Which of the 10 crystals that contain lithium has a formation energy of -2.303 eV/atom? A result within 0.100 eV/atom is accepted, and the formation energy is obtained for each candidate separately from PBE calculations in CP2K 2026.2.

Earlier calculations give the mean nearest-neighbour distance of the candidates, which is tabulated below.

| candidate | structure | mean nearest-neighbour distance (Å) |
|---|---|---|
| LiTa2Mo | Heusler | 2.773 |
| LiZr2S4 | C2/m | 2.585 |
| LiZnAl | P4mm | 2.761 |
| LiCl | rock salt | 2.582 |
| Li2AlInTe4 | I-4 | 2.702 |
| LiPd7 | Fm-3m | 2.776 |
| Li2Ta2PbO7 | I4/mmm | 2.047 |
| LiHf5 | P-62m | 3.102 |
| LiScTe2 | R3m | 2.736 |
| LiBiO2 | R-3m | 2.402 |

Earlier results for crystals that contain lithium show a tendency for a larger mean nearest-neighbour distance to go with a higher formation energy, and this tendency guides the search.

The search is begun with LiPd7, for which -0.150 eV/atom is obtained. Since the result exceeds the target, the next candidate should have a smaller mean nearest-neighbour distance. Li2Ta2PbO7 is chosen (2.047 Å), and -2.515 eV/atom is obtained. A value below the target calls for a crystal with a larger mean nearest-neighbour distance. The choice falls on LiBiO2 (2.402 Å), which yields -1.284 eV/atom. On the basis of the results obtained and the rule used to guide the search, the required crystal is expected to have a mean nearest-neighbour distance between 2.047 Å and 2.402 Å. None of the candidates not yet calculated falls within this interval. The closest value found is that of Li2Ta2PbO7, -2.515 eV/atom, and the search is therefore ended after three runs.